At which pressure does the lattice parameter c of HfTiSn2O6 (I4mm) come to 8.1546 Å, within 0.0200 Å? I used PBEsol calculations in GPAW to find out. Only the settings 0, 4, 8 and 12 GPa are open to calculation here.

My first run was at 0 GPa, and the result is 8.4367 Å. So far the value is too high. Since pressure usually shortens the lattice parameters, I moved to 4 GPa, which gives 8.2488 Å. The change went the right way but fell short. Going further, to 8 GPa, gives 8.1546 Å. I accepted this value, since it lies within the tolerance, and made no further runs.

For reference, I give every run in the table below, in the order of calculation.

```
pressure (GPa),c (Å)
0,8.4367
4,8.2488
8,8.1546
```